Search over biaxial strain in the (001) plane for a wanted density of ZnAu (CsCl type)

For ZnAu (CsCl type), the biaxial strain in the (001) plane was sought at which the density equalled 13.982 g/cm³ to within 0.003 g/cm³. The runs used PET-MAD-S 1.6 in UPET. The set of settings at which runs could be made was restricted to -2, -1, 0, +1 and +2 %.

At −2 %, the first run gave 13.987 g/cm³.

The run left the value too high. As stretching a crystal usually lowers its density, the setting was moved to 0 %, and the result was 13.961 g/cm³.

Since the target fell between the values at −2 % and 0 %, −1 % was chosen next. It gave 13.980 g/cm³.

The result lay close enough to the target of 13.982 g/cm³, so the search stopped here.

Each run from the steps above appears in the table below, listed in the order of execution.

\begin{tabular}{lr}
\hline
strain (\%) & density (g/cm³) \\
\hline
-2 & 13.987 \\
0 & 13.961 \\
-1 & 13.980 \\
\hline
\end{tabular}